This section looks for a minimum direct gap of 2.75 eV among 12 crystals that contain tin, with a tolerance of 0.10 eV. Calculations use PBE in CP2K and are done one by one.

The volume per atom of each candidate is known from earlier calculations:

| candidate | structure | volume per atom (Å³) |
|---|---|---|
| Ti2SnPb3O9 | P4mm | 14.6 |
| WSn3O8 | P2 | 13.5 |
| Na2MoSnO6 | R-3 | 12.3 |
| ZrSnPb2O6 | I4/m | 14.4 |
| TiSnO4 | Cmmm | 11.7 |
| SrTiSnPbO6 | R3m | 13.4 |
| ZrTiSn2O8 | I-4 | 11.6 |
| SiSn | R-3m | 28.1 |
| Mg2TiSnO6 | R3 | 11.3 |
| SiSn | P6_3mc | 28.2 |
| TiPtSn | half-Heusler | 20.3 |
| Sr3Zr2SnO9 | P4/mmm | 14.5 |

Earlier results for crystals that contain tin show that those with a larger volume per atom mostly have a smaller minimum direct gap. This guides the choice.

First candidate: Mg2TiSnO6. Result: 3.01 eV. Too high. Next is SrTiSnPbO6, whose volume per atom is larger at 13.4 Å³. The result is 2.81 eV. This meets the target of 2.75 eV. The search ends here.